We search 14 crystals that contain tin for one whose minimum direct gap equals 0.5 eV within 0.1 eV. Each candidate in turn gets a calculation with PBE in CP2K 2026.2. Earlier calculations give the mean nearest-neighbour distance of each candidate, as the following table lists.

| candidate | structure | mean nearest-neighbour distance (Å) |
|---|---|---|
| KLuSn2O6 | Amm2 | 2.150 |
| Si3Ge3SnC | Cm | 2.203 |
| TiSnO4 | F-43m | 1.833 |
| CaTi2SnO6 | Amm2 | 1.962 |
| MgSn2PbO6 | P4/mmm | 2.205 |
| Rb2SrSnBr6 | P2_1/c | 3.119 |
| TiSi2SnO8 | P3 | 1.713 |
| SnO2 | C222_1 | 1.959 |
| CsSnI3 | cubic perovskite | 3.427 |
| Cs2SnBr6 | Fm-3m | 2.972 |
| Cs2Sn2I3Br3 | Pmmm | 3.282 |
| Sr2HfSnO6 | C2/m | 2.167 |
| SnS | Pnma | 2.666 |
| Al2SnPbO6 | Imm2 | 1.983 |

The choice follows a trend from earlier results for crystals that contain tin: those with a larger mean nearest-neighbour distance mostly have a smaller minimum direct gap.

We begin with KLuSn2O6 and obtain 1.4 eV. The result lies above the target. We therefore turn to SnS, whose mean nearest-neighbour distance of 2.666 Å is larger, and obtain 1.1 eV. Since the value is too high, we choose Cs2SnBr6, with a larger mean nearest-neighbour distance of 2.972 Å. The calculation gives 1.2 eV. Against the rule of thumb, Cs2SnBr6 takes us further from the target. The mean nearest-neighbour distance does not decide the outcome alone. Since the value is too high, we choose Cs2Sn2I3Br3, with a larger mean nearest-neighbour distance of 3.282 Å. The calculation gives 0.5 eV. This crystal is therefore the one the search looks for.